The target here is a maximum zone-centre phonon frequency without LO shift of 630.80 cm⁻¹ for Sc2O3 (R-3c), accepted within 0.50 cm⁻¹. Runs at different values of the strain along [1-100] under uniaxial stress are calculated with PET-OMat-S in UPET 0.3.1 until one meets it. Runs are available only at the following settings: -3, -2, -1 and 0 %.

The search starts at 0 %, where the result is 623.08 cm⁻¹.

Because the first run was made at an extreme setting and came out too low, every remaining choice lies on one side of it. The workflow therefore moves to −1 %, and this run returns 626.80 cm⁻¹.

A straight line through the last two runs reaches the target at about −2.1 %. The nearest available setting is −2 %, which gives 630.60 cm⁻¹.

This result is within the tolerance, so the search ends here.